Matching a target formation energy within crystals of four elements

I search 10 crystals of four elements for a formation energy of −1.29 eV/atom, within 0.08 eV/atom, calculating each candidate in turn with PBE in the unnamed code. I list below the known volume per atom of the candidates, as obtained in earlier calculations.

| candidate | structure | volume per atom (Å³) |
|---|---|---|
| Mg2Al3InO8 | Cm | 10.7 |
| ZrMn2WO8 | Amm2 | 13.9 |
| Sc2GeTe3Se | Imm2 | 28.0 |
| Pt2Ru2Si3Ge | Pm | 14.7 |
| InBiTeS2 | Imm2 | 39.2 |
| Si2SnCO8 | Cmmm | 9.3 |
| ScZn2SbO6 | Fm-3m | 12.7 |
| Mg6Zn2PN | P4/mmm | 19.6 |
| Ti2SnPbO6 | P4/mmm | 12.4 |
| TiTaRu2Si4 | P2/m | 14.5 |

I choose the next candidate using a trend seen earlier for crystals of four elements: where the volume per atom is larger, the formation energy is mostly higher as well.

1. The search begins with TiTaRu2Si4. Its formation energy is −0.51 eV/atom.
2. Too high, so I move to a smaller volume per atom and pick Si2SnCO8 (9.3 Å³). The result is −1.33 eV/atom.

That matches the target of −1.29 eV/atom within the tolerance, and I stop after two runs.